Which crystal should we pick? The candidates are 8 crystals that contain antimony. The goal is a Debye temperature of 348.85 K, within 3.00 K. We compute the Debye temperature of each candidate separately, with PET-MAD-S 1.6 in UPET.

Each candidate's mean atomic mass is known in advance. The table gives it:

```
candidate	structure	mean atomic mass (u)
Ga2In4Sb3P3	C2	88.1
Ca3Ag3SbP2	P-6	69.7
Al2Ga3Sb3N2	Imm2	65.6
GaIn3SbP3	Pm	78.6
Al3GaInSb5	Cm	87.4
Al3SbAs2	P2/m	58.8
Al4Ga4Sb7As	R3m	82.1
Al3GaSbAs3	Pm	62.1
```

Among crystals that contain antimony, a higher mean atomic mass mostly goes with a lower Debye temperature. This guides our choice. We start with Ca3Ag3SbP2. The result is 310.96 K. Since the value is too low, a crystal with a lower mean atomic mass is chosen next. This is Al3SbAs2, with 58.8 u, and it gives 347.18 K. This crystal meets the target, 348.85 K, and we stop after two runs.